A target band gap among crystals that contain aluminium

This search goes through 10 crystals that contain aluminium to find a band gap of 1.20 eV, within 0.09 eV. One candidate is calculated at a time, using PBE in CP2K. Earlier calculations give the mean nearest-neighbour distance for each candidate, as listed below.

| candidate | mean nearest-neighbour distance (Å) |
|---|---|
| Li2AlInS4 (I-4) | 2.349 |
| ScAl2Sb3 (P-6m2) | 2.891 |
| Al3InN4 (Pm-3m) | 2.147 |
| TaAlFe2 (Heusler) | 2.556 |
| Al4Pt2W3 (C222) | 2.654 |
| ScAlBN3 (P-3m1) | 1.772 |
| ScAl2InN4 (P-42m) | 1.984 |
| Al3Ir (P-6m2) | 2.642 |
| Al6SbAs3P2 (Cm) | 2.449 |
| AlIn2Sb2P (C2/m) | 2.678 |

Previous results for crystals that contain aluminium suggest a link: a larger mean nearest-neighbour distance mostly comes with a smaller band gap. The choice of candidates follows this. First comes Li2AlInS4, with a band gap of 2.79 eV. Since the value is too high, ScAl2Sb3 is chosen next for its larger mean nearest-neighbour distance, 2.891 Å. It gives 0.00 eV. Joining the last two results by a straight line suggests a mean nearest-neighbour distance of about 2.658 Å. Al4Pt2W3, at 2.654 Å, is the nearest remaining candidate and gives 0.00 eV. That is too low, so the next candidate has a smaller mean nearest-neighbour distance: Al6SbAs3P2, with 2.449 Å. It gives 1.06 eV. No match was found. Judging by the results so far and the rule behind the search, the mean nearest-neighbour distance of the wanted crystal should lie between 2.349 Å and 2.449 Å. No candidate left to try has a mean nearest-neighbour distance in that interval. The closest was Al6SbAs3P2, at 1.06 eV.